Among crystals of space group I-4m2: a crystal with a target maximum zone-centre phonon frequency without LO shift

For 9 crystals of space group I-4m2, a maximum zone-centre phonon frequency without LO shift of 237.98 cm⁻¹ is sought, within 20.00 cm⁻¹. One candidate at a time is calculated, using PBEsol+D3(BJ) in SIESTA 5.4.2.

The mean atomic mass is already known for each candidate. It is listed below.

```
candidate	mean atomic mass (u)
Hg5SeS4	121.02
Al5As2P3	37.77
Al2GaN3	27.62
Ga3Sb2As	87.94
Mg4CdSe3S2	51.07
Al2InN3	35.13
Zn4CdSe3S2	67.50
Zn2HgTe2Se	110.92
In3Sb2As	110.48
```

It has been found for crystals of space group I-4m2 that, where the mean atomic mass is higher, the maximum zone-centre phonon frequency without LO shift is mostly lower. This guides the search.

1. A first calculation is made for Zn2HgTe2Se. It gives 212.44 cm⁻¹.
2. Too low a value is found. Next comes In3Sb2As, whose mean atomic mass is lower, at 110.48 u. The result is 206.56 cm⁻¹.
3. The result for In3Sb2As moved away from the target. This goes against the rule of thumb. So the mean atomic mass is not all that counts. The search is continued. To raise the result, a candidate with a lower mean atomic mass is needed, and Ga3Sb2As (87.94 u) is calculated next, giving 250.99 cm⁻¹.

The crystal sought has therefore been found.